The pressure at which the mean nearest-neighbour distance of Si2GeO6 (C222) equals 1.614 Å, to within 0.001 Å, is found by calculations in MACE with MACE-MPA-0. The set of settings for which results can be obtained is limited to 0, 3, 6, 9 and 12 GPa.

At 0 GPa, the first run yields 1.636 Å.

The current result is too high. It is known that pressure usually brings the atoms closer together. The search therefore moves to 6 GPa, which yields 1.621 Å.

From the last two runs, a straight line puts the target near 8.8 GPa. Taking the closest setting, 9 GPa, gives 1.614 Å.

With 1.614 Å at 9 GPa, the condition is fulfilled after three runs.